We want a crystal with an effective hole mass of 0.486 mₑ, give or take 0.040 mₑ, from a set of 11 crystals that contain carbon. Each candidate gets its own r2SCAN calculation in VASP 6.6.1. For reference, the table below gives the minimum direct gap of the candidates, taken from earlier calculations.

```json
[
  {"candidate": "Si3GeC2", "structure": "Cmc2_1", "minimum direct gap (eV)": 1.769},
  {"candidate": "HfSnC2", "structure": "P-4m2", "minimum direct gap (eV)": 1.379},
  {"candidate": "Ga2CS", "structure": "P3m1", "minimum direct gap (eV)": 1.668},
  {"candidate": "Al2CO", "structure": "R-3m", "minimum direct gap (eV)": 1.221},
  {"candidate": "Si3CO8", "structure": "C2/m", "minimum direct gap (eV)": 3.503},
  {"candidate": "Si5PbC6", "structure": "P31m", "minimum direct gap (eV)": 2.930},
  {"candidate": "Si2SnC3", "structure": "P6_3mc", "minimum direct gap (eV)": 2.833},
  {"candidate": "In4SeC2S", "structure": "I-4", "minimum direct gap (eV)": 0.791},
  {"candidate": "Sc2H2C", "structure": "I-4m2", "minimum direct gap (eV)": 1.770},
  {"candidate": "Na2CO3", "structure": "C2/m", "minimum direct gap (eV)": 4.961},
  {"candidate": "Si7GeC8", "structure": "F-43m", "minimum direct gap (eV)": 1.791}
]
```

We can use a trend seen before in crystals that contain carbon: a larger minimum direct gap mostly comes with a larger effective hole mass. It points to the next candidate.

First up is Si2SnC3, with an effective hole mass of 0.560 mₑ.

Since the result is too high, we turn to Si7GeC8, which has a smaller minimum direct gap (1.791 eV). It gives 0.483 mₑ.

Found it after two runs. The search ends.